# Search over the biaxial strain in the (100) plane for a target in-plane stress in FeCoNi (I4mm)

For FeCoNi (I4mm), the biaxial strain in the (100) plane required for an in-plane stress of -3.184 GPa within 0.600 GPa is located by successive PBE runs in VASP 6.6.1. Calculations are available only at the following settings: -2, -1, +1 and +2 %.

The first run, at +2 %, gives 5.993 GPa. It is known that more stretching needs more tensile stress. As the value so far is too high, the search moves to +1 %, which gives 2.898 GPa. A straight line through the last two runs reaches the target at about -1.0 %. The nearest available setting, -1 %, gives -3.101 GPa. The target of -3.184 GPa is thus reached within tolerance after three runs.